The mean nearest-neighbour distance of Bi5Sb3 (R3m) was to be brought to 3.0035 Å, within 0.0005 Å, by choosing the strain along [11-20] under uniaxial stress. Each run used r2SCAN+D4 in the unnamed plane-wave code. Runs were possible only at -1.6, -0.8, 0, +0.8 and +1.6 %.

Run 1 was made at -1.6 % and gave 2.9897 Å. It is known that stretching a crystal usually moves its atoms apart. Because the current value was too low, -0.8 % was chosen next. It gave 2.9962 Å. The last two results, joined by a straight line, pointed to about +0.10 %. The nearest setting was 0 %, which gave 3.0006 Å. A straight line through the last two runs reached the target at about +0.53 %. The nearest available setting, +0.8 %, gave 3.0034 Å. As this lay within the tolerance, the search stopped here, having used four runs.